## Finding a crystal with a given Young's modulus among crystals that contain cadmium

Using Stillinger-Weber in LAMMPS 22 Jul 2025, we calculate the Young's modulus of 8 crystals that contain cadmium one at a time until we find one that reaches 84.1 GPa within 2.0 GPa. The table below gives the mean nearest-neighbour distance of every candidate, taken from earlier calculations.

```
candidate              mean nearest-neighbour distance (Å)
Zn2Cd3HgS6 (P3m1)                                   2.4286
Cd6TeSe3S2 (Cm)                                     2.5841
ZnCd3Te4 (P3m1)                                     2.7360
Zn3Cd2HgTe3Se3 (P31m)                               2.5949
Cd2Hg2TeSeS2 (Amm2)                                 2.5832
ZnCdHg2Te4 (Cm)                                     2.7294
Zn2CdHg2S5 (Imm2)                                   2.4161
ZnCd5SeS5 (P3m1)                                    2.5026
```

Within crystals that contain cadmium, earlier results show that a lower Young's modulus is mostly found together with a larger mean nearest-neighbour distance, and we let this guide the choice.

Our first choice is ZnCd3Te4, for which we obtain 52.4 GPa. To raise the result, a candidate with a smaller mean nearest-neighbour distance is selected: ZnCd5SeS5 (2.5026 Å), giving 99.1 GPa. A straight line through the last two results puts the target at a mean nearest-neighbour distance of about 2.5776 Å. Of the crystals left, Cd2Hg2TeSeS2 comes nearest, with 2.5832 Å, and it gives 64.3 GPa. At this point the search can go no further. The rule we have followed, together with what the calculations have shown, puts the mean nearest-neighbour distance of the wanted crystal somewhere between 2.5026 Å and 2.5832 Å, yet none of the remaining candidates lies there. Of everything computed in the three runs, the value for ZnCd5SeS5 came closest, at 99.1 GPa.